For LaYAl2O6 (I-42m), I searched for the strain along [100] under uniaxial stress that brings the density to 5.991 g/cm³ ± 0.005 g/cm³. All runs used PBEsol in the unnamed code. Only the settings -1.6, -0.8, 0, +0.8 and +1.6 % are open to me for calculations.

I started at 0 % and obtained 6.021 g/cm³. The last value was too high. Because stretching a crystal usually lowers its density, I chose +0.8 % for the next run, and it gave 5.994 g/cm³. The result lies within the tolerance of the target, so no further runs are needed.